Biaxial strain in the (10-10) plane needed for a chosen density in LaYO3 (P3m1)

I look for the biaxial strain in the (10-10) plane that gives LaYO3 (P3m1) a density of 5.97 g/cm³, within 0.01 g/cm³. Method: MACE-MPA-0, run in MACE 0.3.16. The available settings are 0, +0.75, +1.5 and +2.25 %, and nothing in between.

I begin with 0 % and get 5.99 g/cm³. So far the result is too high. I know that stretching a crystal usually lowers its density. That points to +0.75 %, and there I got 5.97 g/cm³. This is close enough to 5.97 g/cm³. The search ends after two runs.